The question is which of 13 crystals that contain lithium has a band gap of 12.77 eV, within 0.30 eV. The band gap is calculated with G0W0@PBE in VASP, one candidate at a time. Structures came from an earlier relaxation with PBEsol.

For all candidates, the mean atomic mass is known beforehand:

| candidate | structure | mean atomic mass (u) |
|---|---|---|
| Li2AlRhO4 | P-3m1 | 26.0 |
| Rb2LiInCl6 | Fm-3m | 50.5 |
| LiBr | zinc blende | 43.4 |
| BaLi4Se2I2 | P4/mmm | 64.1 |
| LiHF2 | R-3m | 11.5 |
| LiBiO3 | R3c | 52.8 |
| LiAgB2H8 | P3m1 | 12.0 |
| LiBe2BO3F2 | R32 | 13.5 |
| LiVCu2S4 | P-42m | 39.2 |
| Li4ZrTiO6 | C2 | 21.9 |
| LiBO2 | I-42d | 12.4 |
| LiNb2HO6 | R3 | 29.0 |
| LiGaS2 | R3m | 35.2 |

For crystals that contain lithium, earlier results suggest that a higher mean atomic mass usually comes with a smaller band gap, so the choice follows that trend. For LiNb2HO6, the first candidate, the calculation gives 4.24 eV. That is too low, so a crystal with a lower mean atomic mass comes next: LiAgB2H8, whose mean atomic mass is 12.0 u. It gives 5.50 eV. Too low. Moving to a lower mean atomic mass, the next candidate is LiHF2 at 11.5 u, giving 12.69 eV. It falls within the tolerance, so the crystal has been found.